The task is to find the biaxial strain in the (0001) plane at which the mean nearest-neighbour distance of In2SeS (P-3m1) reaches 2.571 Å, within 0.002 Å. We answer it with PBE+D3(BJ) calculations in VASP. Calculations are available only at -4.5, -3, -1.5 and 0 %, so the answer has to be chosen from among these settings.

The first run, at 0 %, gives 2.598 Å. As the value we have is too high, we use the fact that stretching a crystal usually moves its atoms apart to decide where to go next. This points to −3 %, for which the calculation gives 2.572 Å. This is within the tolerance, so the search ends here after two runs.